Notes on strain along [001] under uniaxial stress and the target band gap of Mg2SiGeO6 (Cc)

Target: a band gap of 6.08 eV for Mg2SiGeO6 (Cc), within 0.01 eV. To get there, the strain along [001] under uniaxial stress is changed and each run is calculated in GPAW with PBE0@PBE. All calculations start from structures relaxed with r2SCAN. We can set up runs at -2.4, -1.2, 0, +1.2 and +2.4 % and at no other setting.

Starting at 0 %, the calculation gives 6.12 eV.

The value is above the target. To learn the direction, +2.4 % is tried next and gives 6.04 eV.

Straight-line estimate: +1.2 %. The run at +1.2 %, nearest to it, yields 6.08 eV.

Target reached, and the search ends after three runs.